### Screening crystals of space group Cmm2 by band gap

The aim is a crystal with a band gap of 3.1 eV, within 0.1 eV, chosen from 13 crystals of space group Cmm2. Candidates are calculated one by one with HSE06@PBE in GPAW. The crystal structures had been relaxed beforehand with a different method, PBEsol. For every candidate the mean atomic mass is known in advance, as the following table shows.

```
candidate    mean atomic mass (u)
Mg3CdSe2S2                     51
HfSiSn2O8                      48
Li3NbTe2S2                     54
SiGe2SnO8                      35
Ga2AsP                         61
Ga3In5N8                       56
Na2Cd3Se2S2                    67
Ca2MgCdI2N2                    62
SiGeSn2O8                      39
Si2GeSnO8                      31
HfGe2SnO8                      48
NbAg3Te2S2                     92
Mg3HgSe2S2                     62
```

Among crystals of space group Cmm2, a higher mean atomic mass has mostly gone with a smaller band gap in earlier results, so I let that steer the search.

I start with SiGe2SnO8, whose band gap comes out at 3.6 eV. The result is too high. The next candidate should have a higher mean atomic mass, so I take SiGeSn2O8, with 39 u, and obtain 3.3 eV. That is too high, so I turn to a crystal with a higher mean atomic mass: HfGe2SnO8, at 48 u. It gives 3.6 eV. The rule of thumb does not hold for HfGe2SnO8, whose result moved away from the target. Evidently the mean atomic mass is not everything. The search goes on. Since the value lies above the target, I choose a crystal with a higher mean atomic mass. This is Ga3In5N8 (56 u), which gives 1.1 eV. A straight line through the last two results puts the target at a mean atomic mass of about 50 u. Of the crystals left, Mg3CdSe2S2 comes nearest, at 51 u, and it gives 3.1 eV. This is close enough to the target of 3.1 eV, so I stop here with this crystal after five runs.